Question: which pressure gives KPb2PCl2 (P-6m2) a lattice parameter c of 11.409 Å, to within 0.020 Å? Runs with SIESTA at the PBE+D3(BJ) level settle it. We can run at 0, 2, 4, 6 and 8 GPa and at no other setting.

At 0 GPa, the starting value is 11.641 Å.

Because pressure usually shortens the lattice parameters, a result that is too high points to 4 GPa. That run gives 11.405 Å. This lies close enough to the target of 11.409 Å, and the search is complete after two runs.